The question in this section is which of 9 boron interstitials has a defect formation energy of 0.9 eV, to within 0.2 eV. The defect formation energy was calculated one candidate at a time with MACE-MPA-0 in MACE 0.3.16. Earlier calculations give the maximum shift of a host atom for every candidate, as shown in the following table.

```
candidate  crystal structure                            defect  max. shift of a host atom (Å)
ZrBe5                 P6/mmm  B interstitial, cell of 55 atoms                           0.78
WN                   WC type  B interstitial, cell of 37 atoms                           0.74
Re2N                P6_3/mmc  B interstitial, cell of 25 atoms                           0.12
TaNbCN                   R3m  B interstitial, cell of 29 atoms                           1.42
Co3W                P6_3/mmc  B interstitial, cell of 25 atoms                           0.11
Sc2AlSi2              P4/mbm  B interstitial, cell of 31 atoms                           0.11
HfB2                  P6/mmm  B interstitial, cell of 25 atoms                           0.69
Al4Cu3                  C2/m  B interstitial, cell of 36 atoms                           0.46
HfNbCN                   R3m  B interstitial, cell of 29 atoms                           0.47
```

Previous results indicate that, for boron interstitials, those with a larger maximum shift of a host atom tend to have a higher defect formation energy as well. I used this to select the candidates.

1. First, the B interstitial in Re2N was calculated, and the result is 1.5 eV.
2. Since the result is too high, I moved to the B interstitial in Co3W, whose maximum shift of a host atom is smaller at 0.11 Å, and this gives 0.8 eV.

This is close enough to 0.9 eV to meet the tolerance, so this crystal is the one that was wanted.